This section finds the biaxial strain in the (0001) plane giving Ga3InSe2S2 (P3m1) a mean nearest-neighbour distance of 2.4321 Å, within 0.0010 Å, using PBE+D4 calculations in VASP. Runs exist for -2.25, -1.5, -0.75 and 0 % only. Other settings are not covered.

Starting value: 2.4523 Å at 0 %.

The current value is too high. Since stretching a crystal usually moves its atoms apart, the next setting is -1.5 %, which gives 2.4389 Å.

A linear estimate based on the last two runs gives -2.26 %. The closest available setting is -2.25 %. It yields 2.4325 Å.

This value meets the target within the tolerance, and the search is finished after three runs.